In2B3N5 (Fmm2): setting the lattice parameter a by means of pressure

The pressure is varied until the lattice parameter a of In2B3N5 (Fmm2) equals 6.051 Å to within 0.008 Å. Each run is a calculation with vdW-DF-cx in SIESTA 5.4.2. Runs can be carried out at 0, 0.5, 1 and 1.5 GPa only.

The first run, at 0 GPa, gives 6.112 Å. With the value too high, the relation that pressure usually shortens the lattice parameters determines the side on which to continue. The run at 0.5 GPa returns 6.050 Å. This result is within the tolerance, and the search ends after two runs. From the runs on either side, the setting that gives exactly 6.051 Å is estimated by interpolation to be about 0.492 GPa.